## The pressure that gives Ti3NbCo12 (Cmmm) a chosen lattice parameter b

Runs with PBEsol in VASP determine the pressure at which Ti3NbCo12 (Cmmm) has a lattice parameter b of 9.98 Å, within 0.01 Å. Only the settings 0, 2.5, 5 and 10 GPa are available for this search.

The first run, at 0 GPa, gives 10.01 Å. So far the result is too high, and pressure usually shortens the lattice parameters. The next run therefore uses 5 GPa and yields 9.95 Å. A straight line through the two latest results meets the target near 2.5 GPa. The closest available setting is 2.5 GPa, which gives 9.98 Å. With this result inside the tolerance, the search concludes after three runs.

The table that follows collects the runs described above in chronological order.

```
pressure (GPa)  b (Å)
0               10.01
5                9.95
2.5              9.98
```